**Selecting one of the crystals of space group P-6m2 by its volume per atom**

Goal: among 10 crystals of space group P-6m2, find one with a volume per atom of 25.0 Å³ within 0.6 Å³. The volume per atom is computed with TPSS in VASP 6.6.1 for one candidate after another.

The table below gives the known mean atomic mass of each candidate.

```
candidate	mean atomic mass (u)
BaPtGe	135
In7Bi	127
TiNbAlC	45
ZrRuN2	55
In7Sn	115
AlGaIn2Se6	80
Sc2GaInSe6	75
Mg2AsBr	51
Y4AsPSe3	78
TiTaCN	64
```

Earlier results for crystals of space group P-6m2 show that those with a higher mean atomic mass mostly have a larger volume per atom. I used this to guide the choice.

I began with BaPtGe. Its volume per atom comes out as 26.5 Å³. Since the result is above the target, I picked a crystal with a lower mean atomic mass: In7Bi, at 127 u. It gives 27.2 Å³. With In7Bi the result moved away from the target. So mean atomic mass alone does not settle it, and I continue. Since the result is above the target, I picked a crystal with a lower mean atomic mass: In7Sn, at 115 u. It gives 26.5 Å³. The straight line through the last two results meets the target near a mean atomic mass of 89 u, so I ran AlGaIn2Se6, whose mean atomic mass of 80 u is the closest left. It gives 25.1 Å³. That matches the target of 25.0 Å³, and the search ends after four runs.